To find which of 13 crystals of space group P-6m2 reaches a density of 6.03 g/cm³ (within 0.40 g/cm³), I calculated candidates one after the other using PET-OMat-S in UPET.

The mean atomic mass was already known for every candidate, as listed below.

```
candidate,mean atomic mass (u)
Mn6GaSn,64.76
Li6SeC,16.58
Fe7Ru,61.50
MgBC,15.71
Nb4CrC2N3,48.97
Ru9Mo,100.56
Al3Ag,47.20
Cu3Au3Sn2,127.37
InBC,45.88
K6AsP,42.56
TiCo6Si2Ge4,57.55
FeCo2Ni,58.10
CoRu5,94.05
```

Earlier results for crystals of space group P-6m2 show that those with a higher mean atomic mass mostly have a higher density as well, so I used that to guide the choice.

Cu3Au3Sn2 came first and gave 12.10 g/cm³.

To bring the value down, I chose Mn6GaSn, with a lower mean atomic mass of 64.76 u, and it gave 8.13 g/cm³.

The last two results, joined by a straight line, point to a mean atomic mass of about 31.64 u. Among those left, K6AsP is closest with 42.56 u. Its result was 1.89 g/cm³.

A straight line through the last two results puts the target at a mean atomic mass of about 57.29 u. Of the candidates left, TiCo6Si2Ge4 comes nearest (57.55 u), and it gave 7.61 g/cm³.

Drawing a straight line through the last two points suggests a mean atomic mass of roughly 53.41 u. The closest remaining candidate is Nb4CrC2N3, at 48.97 u, which gave 7.61 g/cm³.

The value was above the target. Going to a lower mean atomic mass meant InBC, at 45.88 u, which gave 6.13 g/cm³.

That puts it within the tolerance, so I stopped the search with this crystal.